Goal: which of 12 crystals of space group Pa-3 has a formation energy of −1.1958 eV/atom, within 0.0400 eV/atom? Formation energy calculated one candidate at a time, with SevenNet-l3i5 in SevenNet.

Each candidate's mean atomic mass is already available. Here it is.

```
candidate  mean atomic mass (u)
PdSe2                      88.1
SnTe2O6                    52.2
PtSb2                     146.2
RuTe2                     118.8
MgF2                       20.8
NiAs2                      69.5
SnSe2O6                    41.4
CuS2                       42.6
PtP2                       85.7
PtBi2                     204.3
MnS2                       39.7
SnS2O6                     31.0
```

Earlier results on crystals of space group Pa-3: mean atomic mass and formation energy mostly rise together. A higher mean atomic mass usually means a higher formation energy. This guides which candidate to try.

First calculation, NiAs2: −0.2648 eV/atom. The value is too high. With a lower mean atomic mass of 20.8 u, MgF2 is next and gives −3.5065 eV/atom. Linear estimate: mean atomic mass near 55.5 u. Nearest remaining candidate is SnTe2O6, at 52.2 u. Got −1.2094 eV/atom. This crystal is the one we wanted. Search done after three runs.